Among 11 crystals that contain tellurium, we seek one whose volume per atom is 12.7 Å³, to within 0.9 Å³. Runs in VASP with LAK give the volume per atom candidate by candidate. The following list shows the mean atomic mass, known for all candidates.

| candidate | mean atomic mass (u) |
|---|---|
| MgZnTe2 (P-4m2) | 86.22 |
| BeTe (zinc blende) | 68.31 |
| Pb2TeS (P4/mmm) | 143.51 |
| Sr2CuTeO6 (I4/m) | 46.24 |
| Mg4TeS3 (Cm) | 40.12 |
| WPb2TeO8 (I-4) | 71.15 |
| BaMgTe4 (P2_1/c) | 112.01 |
| BiTe (rock salt) | 168.29 |
| MgZnTeSe (Pmm2) | 74.06 |
| CrTeO6 (P4/mmm) | 34.45 |
| GaAuTe2 (I-42d) | 130.47 |

For crystals that contain tellurium, earlier results link a higher mean atomic mass to a larger volume per atom in most cases. The search uses this to pick candidates. The candidate Pb2TeS goes first and gives 33.0 Å³. The result exceeds the target. We move to a lower mean atomic mass and pick Sr2CuTeO6 (46.24 u), which gives 12.9 Å³. This crystal meets the target of 12.7 Å³. The search ends after two runs.